Which of the films with (100) faces has the required ionisation energy?

Among 13 films with (100) faces, which one has an ionisation energy equal to 6.2 eV, to within 0.1 eV? We answer this by calculating the ionisation energy of candidates in turn, using PBEsol in GPAW. From earlier calculations, the band gap of each candidate is already known, as listed below.

| candidate | crystal structure | film | band gap (eV) |
|---|---|---|---|
| SrZnNF(100) | P4/nmm | 5.5 Å | 0.74 |
| In2Te5(100) | I4/m | 12.0 Å | 0.97 |
| TiGeO4(100) | Imm2 | 7.4 Å | 3.57 |
| Pb4TeSe3(100) | C2/m | 7.1 Å | 0.23 |
| In3As2N(100) | Imm2 | 6.0 Å | 0.64 |
| TiAg4S4(100) | I-42m | 5.9 Å | 1.29 |
| Ge(100) | P4_32_12 | 11.9 Å, H-capped | 0.93 |
| AlGa2As3(100) | Imm2 | 6.0 Å | 0.19 |
| LiSbBr2F2(100) | Pmn2_1 | 5.9 Å | 2.15 |
| Hf2Ti2SeO7(100) | – | 8 Å, Se at the surface | 2.59 |
| InCu3O2(100) | P2 | 4.5 Å | 0.16 |
| Ca4P2O(100) | I4/mmm | 8.9 Å | 0.87 |
| SiGe3(100) | C2/m | 13.0 Å, H-capped | 0.65 |

Previous results for films with (100) faces suggest that a larger band gap generally accompanies a higher ionisation energy. The choice of candidate is guided by this. For the first candidate, AlGa2As3(100), we obtain an ionisation energy of 5.1 eV. The target has not been reached, and so the next choice is In2Te5(100), with a larger band gap (0.97 eV). This gives 5.4 eV. From a linear estimate, a band gap of about 3.05 eV should hit the target. Of the remaining crystals, Hf2Ti2SeO7(100) is closest at 2.59 eV, and its result is 7.0 eV. The straight line through the last pair of results reaches the target at a band gap of about 1.78 eV. We therefore take LiSbBr2F2(100), whose band gap is 2.15 eV, and find 5.7 eV. After four runs, the position is as follows. The search rule and the values already obtained place the wanted band gap between 2.15 eV and 2.59 eV, yet no remaining candidate lies within those limits. The nearest we came was LiSbBr2F2(100), with 5.7 eV.